So, for Ba2I2O (Cmmm), we're looking for the strain along [010] under uniaxial stress where the volume per atom comes out at 34.731 Å³, within 0.030 Å³. Each run is a PET-MAD-S 1.6 calculation in UPET 0.3.1. The runs available to us cover -2, -1, 0, +1 and +2 %, and nothing in between.

The first run, at -1 %, gives 34.641 Å³. With the value too low, and given that stretching a crystal usually gives it more volume, the next setting to try is 0 %. It gives 34.785 Å³. No available setting works. The target of 34.731 Å³ lies between the results for -1 % and 0 %, two neighbouring settings, yet both miss the tolerance. Of the two, 0 % is closest with 34.785 Å³. Drawing a line between them, we would hit the target near -0.4 %.